Screening of crystals of space group P3m1 for a prescribed Young's modulus

Among 11 crystals of space group P3m1, a crystal with a Young's modulus of 116.78 GPa (tolerance 3.00 GPa) is sought. Each candidate is calculated separately with PBE+D3(BJ) in the unnamed plane-wave code. The candidates and their volume per atom, as obtained in earlier calculations:

```
candidate    volume per atom (Å³)
NbWTe2S2                   21.211
Ga3InTe4                   31.248
ZrTeSe                     26.463
PtW3Se6S2                  19.351
NaInI4                     34.649
HfTeSe                     26.566
AgSbI4                     33.488
Al4TeSeS2                  24.268
PtSeS                      18.412
TiTeSe                     23.021
ZrHf2Te3Se3                26.564
```

In earlier results for crystals of space group P3m1, crystals with a larger volume per atom mostly had a lower Young's modulus, and this is used to direct the search.

For PtW3Se6S2, the first crystal calculated, the Young's modulus comes out as 90.36 GPa. To raise the result, PtSeS is chosen, whose volume per atom is smaller (18.412 Å³). Its value is 115.28 GPa. The value lies within the tolerance around the target of 116.78 GPa, so this crystal is the one sought.